The search covers 11 crystals of space group C222. Target: a band gap of 4.46 eV, within 0.20 eV. Each candidate is calculated in turn, with PBE in GPAW. The structures were relaxed beforehand with LDA. Below, each candidate appears with its known mean atomic mass.

| candidate | mean atomic mass (u) |
|---|---|
| W2MoSi6 | 70.24 |
| TiGe2O6 | 32.12 |
| Ta4Al11Ni | 67.46 |
| Ta4Al11Ru | 70.10 |
| Ge2SnO6 | 40.00 |
| HfTi3O8 | 37.51 |
| Si2GeO6 | 24.98 |
| ZrGe2O6 | 36.94 |
| Ta4Al11Rh | 70.22 |
| Ta4Al11Pt | 75.98 |
| Zn5CdTe6 | 100.41 |

Earlier results for crystals of space group C222 show a trend. Those with a higher mean atomic mass mostly have a smaller band gap. This guides the choice. First up: Ta4Al11Rh, with a calculated band gap of 0.00 eV. The value lies below the target. A candidate with a lower mean atomic mass is needed. Si2GeO6, at 24.98 u, gives 4.83 eV. A straight line through the last two results points to a mean atomic mass of roughly 28.45 u. Among those left, TiGe2O6 is nearest with 32.12 u. Its result is 4.30 eV. This is the crystal sought. The search ends after three runs.